We search among 12 crystals with the antifluorite structure for one with a maximum zone-centre phonon frequency without LO shift of 291.91 cm⁻¹ within 8.00 cm⁻¹, computing one candidate at a time with PET-OMat-S in UPET 0.3.1.

For each candidate we already know the mean atomic mass, given below:

| candidate | mean atomic mass (u) |
|---|---|
| Hg2Pt | 199 |
| In2Cu | 98 |
| Cu2Ru | 76 |
| Al2Ir | 82 |
| Ti2Ni | 51 |
| Al2Co | 38 |
| Na2S | 26 |
| Ga2Pt | 112 |
| Mg2Sn | 56 |
| In2Bi | 146 |
| Al2W | 79 |
| Mg2Pt | 81 |

Among crystals with the antifluorite structure, a higher mean atomic mass has mostly gone together with a lower maximum zone-centre phonon frequency without LO shift in earlier results, and the search makes use of this. For Hg2Pt, the first candidate, we obtain a maximum zone-centre phonon frequency without LO shift of 107.88 cm⁻¹. This is too low, so we take a crystal with a lower mean atomic mass next: Al2Ir, whose mean atomic mass is 82 u. It gives 306.80 cm⁻¹. A straight line through the two latest results points to a mean atomic mass near 91 u. Of the candidates left, In2Cu (98 u) fits best. It gives 139.18 cm⁻¹. We end the search after three runs with no crystal found. Applied to the values obtained, the rule that guides the search requires a mean atomic mass between 82 u and 98 u. All untried candidates lie outside this window. The closest value is Al2Ir's, 306.80 cm⁻¹.